**Choosing the biaxial strain in the (100) plane at which AgPb3 (I4/mmm) attains a required density**

For AgPb3 (I4/mmm), which biaxial strain in the (100) plane gives a density of 11.363 g/cm³, within 0.004 g/cm³? We answer this with calculations in LAMMPS, using EAM. The choice of settings is limited to -1.5, -0.75, 0, +0.75 and +1.5 %, and no further values can be calculated.

The first run, at 0 %, gives 11.314 g/cm³. As things stand the result is too low. We know that stretching a crystal usually lowers its density, and this points towards -0.75 %. That setting gives 11.337 g/cm³. Drawing a straight line through the last two results, we expect the target at about -1.60 %. The nearest setting we can use is -1.5 %. It gives 11.364 g/cm³. That is close enough to the target to count, and the search ends here.